Searching among sheets that contain platinum for a target ionisation energy

The task is to find, among 11 sheets that contain platinum, a crystal whose ionisation energy is 5.0 eV to within 0.1 eV. Candidates are computed one by one with PBE in VASP 6.6.1.

The following table collects the mean nearest-neighbour distance of the candidates, as found in earlier calculations.

| candidate | mean nearest-neighbour distance (Å) |
|---|---|
| PtSnS4 | 2.4373 |
| HfPt2S6 | 2.4298 |
| PtTe2 | 2.7052 |
| Pt2TeS3 | 2.4478 |
| ZrPt2Se2S4 | 2.4439 |
| Hf4PtTe2S8 | 2.5452 |
| PtSn3S8 | 2.4870 |
| PtSeS | 2.4536 |
| PtO2 | 2.0507 |
| Pt3Se2S4 | 2.4295 |
| Pt3Se4S2 | 2.4596 |

Earlier results for sheets that contain platinum show that those with a larger mean nearest-neighbour distance mostly have a lower ionisation energy. This guides the choice of the next candidate. Our first choice is PtSnS4. Its ionisation energy is 6.1 eV. The result lies above the target. We therefore move to PtTe2, with a larger mean nearest-neighbour distance of 2.7052 Å, and obtain 4.8 eV. To bring the value up, we pick Hf4PtTe2S8, whose mean nearest-neighbour distance of 2.5452 Å is smaller. This yields 5.0 eV. This result is within the tolerance of the target value, so the search stops, having needed three runs.